The task is to find, among 9 crystals of three elements, a crystal with a band gap of 1.9 eV, within 0.1 eV. We calculate the band gap for one candidate after another, with PBE0@PBE in GPAW. All structures had first been relaxed with PBEsol, and the calculations were then done on those structures.

We already know the mean atomic mass of each crystal, and the table gives these values.

| candidate | structure | mean atomic mass (u) |
|---|---|---|
| Si3Ge3N8 | R3 | 29.59 |
| BaPb2S3 | P-3m1 | 107.98 |
| Ca3SbAs | Pm-3m | 63.38 |
| Al7InN8 | Cm | 25.98 |
| NaMgF3 | Pnma | 20.86 |
| ZrSiO4 | P-42_1m | 30.55 |
| Al3GaP4 | P-43m | 34.32 |
| KNbS2 | P6_3/mmc | 49.03 |
| ZnCdTe2 | Pmc2_1 | 108.25 |

Earlier results for crystals of three elements show that those with a higher mean atomic mass mostly have a smaller band gap. We use this to guide the choice of candidates. Our starting candidate is ZrSiO4. Its band gap turns out to be 5.5 eV. The result is above the target. We therefore choose a candidate with a higher mean atomic mass, namely Ca3SbAs at 63.38 u, and obtain 1.6 eV. This is too low, so we turn to a crystal with a lower mean atomic mass: KNbS2, whose mean atomic mass is 49.03 u. It gives 1.9 eV. With this, the target of 1.9 eV is met, and the search among the crystals ends.